Our question is this: which pressure brings the volume per atom of Cu3SbS4 (I-42m) to 17.17 Å³, to within 0.10 Å³? To find out, we run calculations with r2SCAN in the unnamed code. One practical point before we go on: calculations can be done only at 0, 4, 8 and 12 GPa.

Our first run is at 0 GPa. It gives 19.36 Å³.

So far the value is too high. Here some physics helps: pressure lowers the volume per atom. Following that, we try 4 GPa and get 18.48 Å³.

We moved in the right direction, but not far enough yet. The next run is at 8 GPa, and it gives 17.79 Å³.

Following a straight line through the last two runs, the target should be at about 11.6 GPa. So we try 12 GPa, the nearest available setting, and get 17.22 Å³.

That is close enough to the target of 17.17 Å³, so the search stops here after four runs.

To sum up, this table shows each run we made, in the same order as in the text.

```
pressure (GPa)	volume per atom (Å³)
0	19.36
4	18.48
8	17.79
12	17.22
```